Biaxial strain in the (010) plane required for a target volume per atom in GaInTe2 (I222)

Sought: the biaxial strain in the (010) plane that gives GaInTe2 (I222) a volume per atom of 29.1 Å³ ± 0.1 Å³. Method: PBEsol. Program: VASP. Calculations are available only at -1, 0, +1 and +2 %.

Starting at 0 %, the value obtained is 28.5 Å³. The result is too low. The next setting, +1 %, was taken on the side indicated by the fact that stretching a crystal usually gives it more volume. It gave 28.9 Å³. The value moved toward the target without reaching it, so the setting is taken further, to +2 %. Result: 29.1 Å³. The deviation from the target 29.1 Å³ is within the tolerance, so the search stops here.